We want to find the biaxial strain in the (0001) plane at which MoSe2 (P6_3/mmc) has a volume per atom of 18.8 Å³, give or take 0.1 Å³. The runs use PBE+D3(BJ) in VASP 6.6.1. The settings available for a run are -3, -1.5, 0, +1.5 and +3 %, and nothing in between.

At 0 %, the first calculation comes out at 19.7 Å³. So far the value is too high, and stretching a crystal usually gives it more volume. That points to -1.5 % as the next setting, and it gives 19.3 Å³.

The last two results, joined by a straight line, point to about -3.4 %. Running at the nearest available setting, -3 %, gives 18.8 Å³. The result falls within the tolerance, which completes the search.